Which of 9 crystals that contain rhenium reaches a density of states near the Fermi level of 0.851 states/eV per atom, within 0.020 states/eV per atom? Candidates are calculated one after another with PBE in Quantum ESPRESSO. The candidates and their volumes per atom, from earlier calculations:

```
candidate	structure	volume per atom (Å³)
Na2ReMoO6	R-3	11.7
ReW4	C2/m	15.9
Ag2ReMoO6	R-3	11.9
TaReB	Fmmm	12.6
Re3W	P4/mmm	15.3
Ta2RuRe	Heusler	16.2
CoRePb2O6	I4/m	12.8
ZnRe	CsCl type	14.0
BaReO3	cubic perovskite	13.3
```

For crystals that contain rhenium, earlier results link a larger volume per atom to a higher density of states near the Fermi level in most cases. This trend guides which candidate comes next. The first candidate is BaReO3, with a density of states near the Fermi level of 0.608 states/eV per atom. To raise the value, Re3W (volume per atom 15.3 Å³, so larger) is tried: 0.937 states/eV per atom. The result is above target. Next is ZnRe, with a smaller volume per atom of 14.0 Å³, giving 0.864 states/eV per atom. The result lies within the tolerance, so the search stops at this crystal.